Out of 13 crystals that contain gold, we look for a crystal whose density comes to 9.0 g/cm³, allowing 0.3 g/cm³. Its density is computed candidate by candidate with r2SCAN in VASP 6.6.1.

For each candidate, the mean atomic mass is known in advance, as shown in the following table.

| candidate | mean atomic mass (u) |
|---|---|
| NaAu3S2 (C2/m) | 113.00 |
| AuRuGe2 (Pmn2_1) | 110.82 |
| GaAuS2 (I-42d) | 82.70 |
| AgAu2Sn (Heusler) | 155.13 |
| Ga2CuAuS4 (I-4) | 66.03 |
| AuTe2I (Pmma) | 144.77 |
| Zn3Ni3Au2 (P-4m2) | 95.77 |
| In12CuAg2Au (Pmm2) | 115.88 |
| SrMnAuAs2 (I-4m2) | 97.87 |
| LiAu3 (I4/mmm) | 149.46 |
| In5AuSe8 (F-43m) | 100.20 |
| Cu2AuSn (P4/mmm) | 110.69 |
| Co2Cu2AgAuSn2 (Pmmm) | 98.40 |

Earlier results for crystals that contain gold show that those with a higher mean atomic mass mostly have a higher density as well. This trend guides the choice of which candidate to try next.

1. Our first calculation is for LiAu3, and it returns a density of 15.1 g/cm³.
2. Being above the target, the result points toward a lower mean atomic mass, so we calculate Zn3Ni3Au2 (95.77 u) and find 12.0 g/cm³.
3. That result is too high, so a crystal with a lower mean atomic mass comes next: Ga2CuAuS4, whose mean atomic mass is 66.03 u. It gives 5.5 g/cm³.
4. From the last two points, a straight line reaches the target at a mean atomic mass of about 82.04 u. We therefore calculate GaAuS2, whose mean atomic mass of 82.70 u is closest, and obtain 6.5 g/cm³.

The results gathered so far, read alongside the rule that steered the search, point to a mean atomic mass somewhere between 82.70 u and 95.77 u for the crystal we are looking for. None of the remaining candidates lies in that range, so the search stops here. Of all the crystals computed, GaAuS2 came nearest, at 6.5 g/cm³.